The aim was to find the pressure at which the lattice parameter c of Li5BrCl4 (I4/mmm) reached 24.130 Å, within 0.100 Å. Each run was a PW91 calculation in VASP 6.6.1. Only 0, 4, 8, 12 and 16 GPa were available as settings for the runs.

The starting point was 0 GPa, where the value came out as 26.059 Å. At this point the result was too high. It is known that pressure usually shortens the lattice parameters, so the search moved to 4 GPa. This gave 25.173 Å. The straight line through the two latest points met the target at about 8.7 GPa. At 8 GPa, the nearest available setting, the result was 24.569 Å. From the last two runs, a linear estimate placed the target near 10.9 GPa. The closest setting that could be used was 12 GPa, where the value was 24.106 Å. This met the target within the tolerance. In all, four runs were made.